### Dependence of the density of states near the Fermi level of Cr3GaN (Pm-3m) on biaxial strain in the (001) plane

The aim is to find the biaxial strain in the (001) plane at which Cr3GaN (Pm-3m) has a density of states near the Fermi level of 1.00 states/eV per atom within 0.01 states/eV per atom, using PBE calculations in FLEUR MaX-R8.1. Runs are available only at -3.6, -2.4, -1.2 and 0 %.

Run 1 at 0 %: 1.03 states/eV per atom. A run at one limit of the range gave a value that is too high. The search can only move inward from there. Next comes -2.4 %, with a result of 0.98 states/eV per atom.

The last two results, joined by a straight line, point to about -1.4 %. We run the nearest available setting, -1.2 %, and obtain 1.00 states/eV per atom. With 1.00 states/eV per atom at -1.2 %, the target of 1.00 states/eV per atom is reached after three runs.